### Crystals of space group Pm that contain nitrogen: looking for a given minimum direct gap

The task is to find which of 12 crystals of space group Pm that contain nitrogen has a minimum direct gap of 1.9 eV, within 0.1 eV. We calculate the minimum direct gap for one candidate at a time with r2SCAN in VASP. The crystal structures had been relaxed with PBEsol before these calculations.

The table below lists the mean atomic mass of each candidate, which is already known.

```
candidate   mean atomic mass (u)
ZnAl6SiN8                   23.0
ZrZnAl2N4                   33.3
GaIn2BN4                    45.8
ZnAl2SnN4                   36.8
Ge3Sn3N8                    49.0
La8Se3S3N4                  83.4
ScGa2BN4                    31.4
Al2Ga2PN3                   33.3
ZnGa6SiN8                   39.0
HfSiGeN4                    47.9
Si4GeSnN8                   29.7
SiGeSnN4                    39.4
```

The choice is guided by what earlier results show for crystals of space group Pm that contain nitrogen: where the mean atomic mass is higher, the minimum direct gap is mostly smaller. First we calculate ZnGa6SiN8 and get 2.1 eV. We are above the target. The next crystal, SiGeSnN4, has a higher mean atomic mass (39.4 u) and gives 2.0 eV. That matches the target within the tolerance, and the search ends with this crystal.